# Searching among crystals of four elements for a set value of density

Among 12 crystals of four elements, which one has a density of 11.46 g/cm³? The tolerance is 0.30 g/cm³. Candidates are calculated one after another with LDA in VASP 6.6.1. Below, the candidates are listed with their known mean atomic mass.

| candidate | mean atomic mass (u) |
|---|---|
| RbKRe4As4 (C2/m) | 116.91 |
| LaCeB8C4 (I4/mmm) | 29.54 |
| Al2Ga3As2P3 (R3m) | 50.59 |
| YAgS2O8 (Amm2) | 32.41 |
| CaMgFeH6 (F-43m) | 14.03 |
| Fe3Co4Pd4Pt (Pmm2) | 85.34 |
| BaCaPt3O8 (R3m) | 68.51 |
| Hf2TiCN2 (P-3m1) | 74.15 |
| MgCdPF (P-6m2) | 46.67 |
| Mn2Co4GeSb (R-3m) | 67.50 |
| Zn5CdS5O (P3m1) | 51.30 |
| SrCaTi2O6 (Imm2) | 31.94 |

Among crystals of four elements, a higher mean atomic mass mostly goes with a higher density. The search uses this rule to choose the next candidate.

The first candidate is CaMgFeH6. Its density comes out as 2.96 g/cm³.

This is too low. A crystal with a higher mean atomic mass is next: Hf2TiCN2, with 74.15 u. It gives 11.42 g/cm³.

The tolerance is met by this crystal. The search took two runs in total.